## On the biaxial strain in the (010) plane required for a given minimum direct gap of AlIn3N4 (Cm)

Which biaxial strain in the (010) plane brings the minimum direct gap of AlIn3N4 (Cm) to 1.61 eV, within 0.01 eV? Calculations with HSE06 in VASP 6.6.1 can answer this. These values refer to structures relaxed beforehand with r2SCAN. No settings other than -2.25, -1.5, -0.75 and 0 % can be used for the runs.

At -0.75 %, the calculation gives 1.52 eV. Because the result is too low and the trend is not yet known, I ran a second calculation at -2.25 %. The result was 1.64 eV.

Since the target is bracketed by -2.25 % and -0.75 %, I tried -1.5 %, which lies between them, and obtained 1.61 eV. That is close enough to the target of 1.61 eV, and the search concludes after three runs.